At which pressure does the lattice parameter a of ZrTi2VSi4 (Pmmm) reach 3.51 Å, within 0.01 Å? LDA calculations in the unnamed plane-wave code are used to find out. Runs are available only at 0, 3, 6 and 12 GPa.

We begin at 0 GPa and obtain 3.55 Å. Because pressure usually shortens the lattice parameters, a value that is too high calls for a move toward 3 GPa. That run gives 3.53 Å. The last two results, joined by a straight line, point to about 6.0 GPa. We run the nearest available setting, 6 GPa, and obtain 3.51 Å. The value falls inside the tolerance, and the search ends here.

For reference, the runs are listed below in the order performed.

| pressure (GPa) | a (Å) |
|---|---|
| 0 | 3.55 |
| 3 | 3.53 |
| 6 | 3.51 |